ScAlGa2O6 (P4/mmm), density. Want 4.433 g/cm³, within 0.020 g/cm³. Will scan pressure. MACE-MPA-0 calculations in MACE. We can compute at 0, 3, 6 and 9 GPa and at no other settings.

At 0 GPa the value is 4.227 g/cm³. 6 GPa is next, because pressure raises the density and the value so far is too low. It gives 4.444 g/cm³. That is within the tolerance. We stop here.